### Finding the biaxial strain in its plane that gives HfSeS (single layer) the wanted minimum direct gap

At what biaxial strain in its plane does the minimum direct gap of HfSeS (single layer) come to 1.268 eV (within 0.010 eV)? To find out, we ran r2SCAN calculations in GPAW. Only a fixed set of settings is available for runs, namely 0, +0.8, +1.6 and +2.4 %.

Starting at 0 %, we get 1.170 eV. With the first run at one end of the range and its value too low, the remaining choices all lie on one side. Running +1.6 % gives 1.373 eV. The last two runs, joined by a straight line, point to about +0.77 %. So we take +0.8 %, the closest available setting, which gives 1.273 eV. This is close enough to the target of 1.268 eV, which ends the search after three runs.